We determine the biaxial strain in the (0001) plane at which the density of K2TaNbO6 (R3m) reaches 5.43 g/cm³, within 0.01 g/cm³, using PBE calculations in VASP 6.6.1. Calculations are available only at 0, +0.75, +1.5 and +2.25 %.

A first run at 0 % returns 5.62 g/cm³.

It is known that stretching a crystal usually lowers its density. As the result was too high, the search moved to +1.5 % and obtained 5.49 g/cm³.

The linear estimate from the last two runs places the target near +2.19 %. We run at +2.25 %, the closest available setting, and obtain 5.43 g/cm³.

The target of 5.43 g/cm³ is thus met within the tolerance, and the search stops here.

In order of execution, the runs are as follows.

| strain (%) | density (g/cm³) |
|---|---|
| 0 | 5.62 |
| 1.5 | 5.49 |
| 2.25 | 5.43 |